In this section I try to find which of 8 crystals of space group Imm2 that contain oxygen has a band gap of 1.693 eV to within 0.100 eV, calculating the band gap of one candidate after another with WC in GPAW. These calculations start from crystal structures which had been relaxed with r2SCAN beforehand. Each candidate is listed below together with its mean atomic mass, which was known in advance.

```
candidate,mean atomic mass (u)
Mg2SiH2O5,16
YScAl2O6,28
ZrSi2GeO8,29
HfIn2Cu2SnO8,56
Si2GeSnO8,31
HfWSi2O8,46
HfTi2WO8,49
HfGa2Cu2SnO8,49
```

For crystals of space group Imm2 that contain oxygen, earlier results indicate that a higher mean atomic mass usually goes together with a smaller band gap. This helped in deciding which candidate to try.

The search begins with YScAl2O6, for which the calculation gives 3.725 eV. The result is too high, which points to a higher mean atomic mass. The next candidate is therefore HfWSi2O8, with a mean atomic mass of 46 u, and it gives 0.175 eV. As this is too low, a crystal with a lower mean atomic mass was needed, so Si2GeSnO8 (mean atomic mass of 31 u) came next and gave 2.674 eV. This brings the search to an end without a result. The computed values and the rule behind the search point to a mean atomic mass from 31 u to 46 u for the crystal we want, and the list of untried candidates contains nothing in that window. The closest we came was Si2GeSnO8, at 2.674 eV.